Matching a wanted ionisation energy within films with (110) faces

This search looks for a crystal with an ionisation energy of 6.583 eV, within 0.100 eV, among 14 films with (110) faces. Each candidate in turn gets a PBEsol calculation in VASP. The following table lists the band gap for each candidate, taken from earlier calculations.

| candidate | crystal structure | film | band gap (eV) |
|---|---|---|---|
| LiZnP(110) | – | 8 Å, Li at the surface | 1.280 |
| SiGe7(110) | C2/m | 13.0 Å, H-capped | 0.493 |
| ScIn2N3(110) | – | 11 Å, Sc at the surface | 0.632 |
| Pb7Se2S5(110) | C2/m | 8.2 Å | 1.012 |
| CdSe(110) | zinc blende | 4.3 Å | 1.885 |
| BeSnP2(110) | I-42d | 7.6 Å | 0.613 |
| CuCl(110) | – | 9 Å, Cl at the surface | 1.135 |
| Cs2RbI3(110) | I4/mmm | 11.3 Å | 3.901 |
| PtI2(110) | P2_1/c | 10.3 Å | 0.608 |
| CdO(110) | zinc blende | 7.2 Å | 0.627 |
| NaLiCl2(110) | P4/mmm | 10.7 Å | 5.342 |
| AlAgS2(110) | I-42d | 9.9 Å | 2.024 |
| LuVO4(110) | I4_1/amd | 4.9 Å | 3.041 |
| SiGe3(110) | C2/m | 3.8 Å, H-capped | 2.614 |

For films with (110) faces, earlier results indicate that the band gap and the ionisation energy mostly rise together. The search therefore picks candidates by their band gap. The search begins with SiGe3(110). Its ionisation energy comes out at 5.451 eV. The result lies below the target. We move to a larger band gap and take Cs2RbI3(110) (3.901 eV), which yields 5.494 eV. Too low, so we turn to NaLiCl2(110), whose band gap of 5.342 eV is larger. It gives 6.740 eV. No untried candidate has band gap between 3.901 eV and 5.342 eV, which is where the results and the search rule place the wanted crystal. The search therefore ends here. The closest value comes from NaLiCl2(110), with 6.740 eV.